**Finding the pressure that gives GaN (wurtzite) a target mean nearest-neighbour distance**

I wanted to find the pressure at which the mean nearest-neighbour distance of GaN (wurtzite) reaches 1.951 Å, within 0.002 Å, using PBE calculations in VASP 6.6.1. The available settings are limited to 0, 2.5, 5, 7.5 and 10 GPa, and I have no runs at any other value.

At 10 GPa, the first result was 1.934 Å. The last value was too low. Because pressure usually brings the atoms closer together, I chose 5 GPa for the next run, and it gave 1.950 Å. The result lies within the tolerance of the target, so no further runs are needed.